Here the task is to tune the biaxial strain in the (0001) plane until the minimum direct gap of Zn2SiSnO6 (R3) is 2.16 eV, within 0.03 eV. The runs are done with PBE in VASP. In this exercise, calculations are limited to 0, +1, +2 and +3 %.

Our first run is at 0 %. The result is 2.24 eV.

Our first run sat at the end of the range of settings, and its value came out too high. Only settings on one side remain, so we try +1 % next, which gives 2.10 eV. Between 0 % and +1 % there is no other setting to try, and the target of 2.16 eV falls between their results. Neither result is within the tolerance. We report +1 % as the closest, with 2.10 eV, and note that a straight line between the two results crosses 2.16 eV at about +0.6 %.